Locating the pressure at which Ag4AsF (R-3m) reached the desired density

Calculations with PBEsol in VASP 6.6.1 were made to find at which pressure the density of Ag4AsF (R-3m) would come to 8.99 g/cm³, with a tolerance of 0.04 g/cm³. No settings other than 0, 2.5, 5 and 10 GPa could be used for the runs.

A first run was made at 0 GPa. It gave 8.75 g/cm³.

The current result was too low. As pressure raises the density, the setting was moved to 2.5 GPa, where the value came out at 8.97 g/cm³.

The result was therefore close enough to the target of 8.99 g/cm³, and no further runs were made.